The question was which of these 10 point defects in crystals that contain tungsten has a change in volume per atom of 3.01 %, give or take 0.20 %. I ran the candidates one by one with PBE+D3(BJ) in GPAW 26.7.0.

Below is what earlier calculations give for the distance to the site's neighbours of each candidate.

| candidate | crystal structure | defect | mean distance to neighbours (Å) |
|---|---|---|---|
| WMo3Se2S6 | Pmm2 | Br-doped, cell of 24 atoms | 2.6069 |
| TaWS4 | P-6m2 | La-doped, cell of 24 atoms | 2.6806 |
| TaW3Se8 | Pmm2 | 12.5% Bi | 2.9933 |
| NbVW2S8 | Pmm2 | 6.25% As | 2.6255 |
| WMoSeS3 | P3m1 | 8.33% P | 2.4266 |
| WSeS | P3m1 | Ta-doped, cell of 36 atoms | 2.4474 |
| TaWSe3S | P3m1 | Cl-doped, cell of 24 atoms | 2.5648 |
| WMo3TeSe7 | Cm | As-doped, cell of 24 atoms | 2.5297 |
| W2Mo2Se5S3 | P3m1 | Bi-doped, cell of 36 atoms | 2.7912 |
| W4Te3S5 | P3m1 | Nb-doped, cell of 36 atoms | 2.4648 |

Earlier results for point defects in crystals that contain tungsten show that those with a larger distance to the site's neighbours mostly have a larger change in volume per atom. I used that to pick the next candidate. The first candidate was NbVW2S8 with 6.25% As. Its change in volume per atom came out at −0.05 %. That falls short. A crystal with a larger distance to the site's neighbours should help, so I ran Bi-doped W2Mo2Se5S3, whose distance to the site's neighbours is 2.7912 Å. It gave 3.12 %. That matches 3.01 % within the tolerance. This is the one. It took two runs.